Among 10 films that contain niobium, we seek one with a density of states near the Fermi level of 0.91 states/eV per atom within 0.02 states/eV per atom. The calculations use PBE as implemented in Quantum ESPRESSO 7.5, one candidate at a time.

For each candidate, the mean nearest-neighbour distance is known from previous calculations. These values are shown below.

| candidate | crystal structure | film | mean nearest-neighbour distance (Å) |
|---|---|---|---|
| Ta2NbGe6(001) | C222 | 13.6 Å | 2.62 |
| NbP(11-20) | WC type | 11.6 Å | 2.51 |
| Hf3NbN4(100) | C2/m | 5.2 Å | 2.10 |
| TiNbN2(11-20) | P3m1 | 6.4 Å | 1.94 |
| NbN(11-20) | WC type | 10.4 Å | 2.17 |
| Ta2NbRu3(110) | P4/mmm | 6.5 Å | 2.66 |
| Hf3TiNb2N6(100) | C2/m | 13.4 Å | 2.18 |
| Ti3Nb(100) | I4/mmm | 6.0 Å | 2.73 |
| Zr2Ti2NbN5(100) | C2/m | 13.6 Å | 2.10 |
| Nb5CN4(001) | I4/m | 6.6 Å | 2.15 |

In earlier results for films that contain niobium, a larger mean nearest-neighbour distance usually accompanies a higher density of states near the Fermi level. Candidates are chosen with this in mind.

1. The search begins with NbP(11-20). Its density of states near the Fermi level is 0.54 states/eV per atom.
2. The result is too low. We therefore pick a crystal with a larger mean nearest-neighbour distance: Ti3Nb(100), at 2.73 Å. It gives 1.72 states/eV per atom.
3. The last two results define a straight line. It meets the target at a mean nearest-neighbour distance of roughly 2.58 Å. We take Ta2NbGe6(001) (2.62 Å), the nearest candidate left, and obtain 0.65 states/eV per atom.
4. A linear estimate from the last two results suggests a mean nearest-neighbour distance near 2.65 Å. The closest remaining candidate is Ta2NbRu3(110), with 2.66 Å. Its result is 0.77 states/eV per atom.

A total of four runs did not yield the wanted crystal. The search rule, together with these results, points to a mean nearest-neighbour distance between 2.66 Å and 2.73 Å. None of the untried candidates has a mean nearest-neighbour distance within these bounds. The result closest to the target was that of Ta2NbRu3(110), at 0.77 states/eV per atom.